In this search, the setting that changes is the biaxial strain in the (001) plane, and the goal is a strain normal to the plane of -1.109 % for V5SiB2 (I4/mcm), within 0.100 %. All runs use AM05 in SIESTA 5.4.2. It helps to keep in mind that the calculations cover just -2, -1, +1 and +2 %, and nothing beyond these settings.

The first run, at +1 %, gives -0.533 %.

The value so far is too high. Since a crystal that is stretched in a plane usually gets thinner across it, the next setting to try is +2 %, on the side this points to. It gives -1.055 %.

With this, the target of -1.109 % is met within the tolerance, and no further runs are needed.